One candidate at a time, the effective hole mass of 10 crystals of three elements is calculated with PBE+D3 in Quantum ESPRESSO until one lies within 0.020 mₑ of 0.235 mₑ. All calculations start from structures previously relaxed with PBE. Earlier calculations give the band gap of each candidate, as listed below.

| candidate | structure | band gap (eV) |
|---|---|---|
| Al3InN4 | Pm | 1.986 |
| Al2CS | R3m | 0.918 |
| Zn4CdS5 | I-4m2 | 1.687 |
| Al3Sb2As | Imm2 | 0.998 |
| Zn4CdSe5 | I-4m2 | 0.917 |
| MgZnSe2 | R3m | 1.547 |
| GaInP2 | P-4m2 | 0.747 |
| Al4AsP3 | Cm | 1.489 |
| Si4SnC5 | P3m1 | 0.885 |
| GaIn5P6 | P3m1 | 0.352 |

Among crystals of three elements, a larger band gap has mostly gone with a larger effective hole mass in earlier results. The choice of candidates follows this trend.

A first calculation, for Zn4CdS5, yields an effective hole mass of 0.361 mₑ.

Too high. Next comes Al4AsP3, whose band gap is smaller, at 1.489 eV, and its result is 0.314 mₑ.

Drawing a straight line through the two latest results gives a band gap of about 1.156 eV. Among the remaining crystals, Al3Sb2As (0.998 eV) is nearest, with a result of 0.175 mₑ.

After three runs, the screen ends without a match. Going by the results so far and the rule that guided the search, the wanted crystal should have a band gap between 0.998 eV and 1.489 eV, yet none of the untried candidates falls in that range. The closest result was that of Al3Sb2As, with 0.175 mₑ.